**Finding the strain along [0001] under uniaxial stress that gives Si3C (P3m1) a target maximum zone-centre phonon frequency without LO shift**

This search looks for the strain along [0001] under uniaxial stress at which Si3C (P3m1) reaches a maximum zone-centre phonon frequency without LO shift of 713 cm⁻¹, within 1 cm⁻¹. I ran the calculations with PBE in SIESTA. Only the settings -0.5, 0, +0.5 and +1 % are open to me for calculations.

I started at +0.5 % and obtained 697 cm⁻¹.

The value is below the target. To find the direction, I tried −0.5 %, which gave 713 cm⁻¹.

The result lies within the tolerance of the target, so no further runs are needed.